### Identifying a crystal with a prescribed formation energy among crystals of space group I-4m2

This section searches 11 crystals of space group I-4m2 for one whose formation energy equals -0.7313 eV/atom, allowing a deviation of 0.1000 eV/atom. Each candidate is calculated separately in GPAW 26.7.0 with PBEsol.

Earlier calculations provide the volume per atom for every candidate. These values are collected below.

```
candidate   volume per atom (Å³)
RbScH4                      15.6
AlCoNiRu                    12.0
RbInH4                      18.0
SnBiSbS4                    24.8
SiPb                        23.3
Ge2Sn3C                     23.8
ScInGeSe4                   23.4
ZrHfO4                      14.0
LaTaSiGeO8                  12.3
CaNiCuP2                    14.4
TaAlO4                      11.5
```

Earlier results for crystals of space group I-4m2 show that those with a larger volume per atom mostly also have a higher formation energy. This tendency guides the choice of candidates here.

The calculation for TaAlO4, taken first, gives -2.8979 eV/atom.

To raise the result, a candidate with a larger volume per atom is selected, namely RbInH4 (18.0 Å³). It yields -0.0379 eV/atom.

Linear estimation from the two latest results indicates a volume per atom of about 16.4 Å³. Of those remaining, RbScH4 (15.6 Å³) is the nearest, and it gives -0.1491 eV/atom.

To lower the result, a candidate with a smaller volume per atom is selected, namely ZrHfO4 (14.0 Å³). It yields -3.5112 eV/atom.

Drawing a straight line through the two most recent results, the target corresponds to a volume per atom of roughly 15.3 Å³. Among the candidates left, CaNiCuP2, with 14.4 Å³, lies closest, and its calculation gives -0.7824 eV/atom.

The deviation from the target lies within the tolerance. This crystal is accordingly the one sought, found after five runs.